We sought the biaxial strain in the (100) plane at which the minimum optical phonon frequency of Ca2SiO4 (I4/mmm) reached 201.91 cm⁻¹ to within 0.80 cm⁻¹, using HSE06 calculations in the unnamed code. Only the settings -1, 0, +1 and +2 % were accessible to the calculations.

At +2 %, the first result was 186.24 cm⁻¹. Because the first run, at an extreme setting, already gave a value that was too low, the search could only move in one direction. 0 % came next and gave 197.87 cm⁻¹. Following a straight line through the previous two runs to about −0.7 %, we ran at the nearest setting, −1 %, and obtained 201.73 cm⁻¹. That result lay close enough to the target of 201.91 cm⁻¹, so no further runs were made.

The runs are listed below in the order in which they were done.

| strain (%) | min. optical phonon at Γ (cm⁻¹) |
|---|---|
| 2 | 186.24 |
| 0 | 197.87 |
| −1 | 201.73 |